**Finding a crystal with a wanted minimum direct gap among crystals of space group I2_12_12_1**

Among 12 crystals of space group I2_12_12_1, I looked for one with a minimum direct gap of 0.44 eV, within 0.10 eV, calculating the minimum direct gap with PBEsol in VASP for one candidate at a time.

As a starting point, here are the volumes per atom of the candidates from earlier calculations.

| candidate | volume per atom (Å³) |
|---|---|
| InCuPCl | 22.74 |
| LaTiNO2 | 12.07 |
| AlAgTeS | 24.91 |
| MgSiAsP | 21.98 |
| CaSiAsP | 22.22 |
| AlAuSeS | 21.99 |
| MgSnAsP | 26.12 |
| ZnSiSbP | 22.65 |
| ZnSnAsP | 23.63 |
| ZnSiAsP | 20.00 |
| HfSiGeN4 | 10.99 |
| ZrSiGeN4 | 11.07 |

Among crystals of space group I2_12_12_1, a larger volume per atom has mostly gone together with a smaller minimum direct gap in earlier results, and this guided the search.

1. The search began with ZnSnAsP, which gave 0.31 eV.
2. To bring the value up, the next crystal needed a smaller volume per atom. I took InCuPCl, with 22.74 Å³, and the result was 0.41 eV.

This is the crystal sought. The search took two runs in total.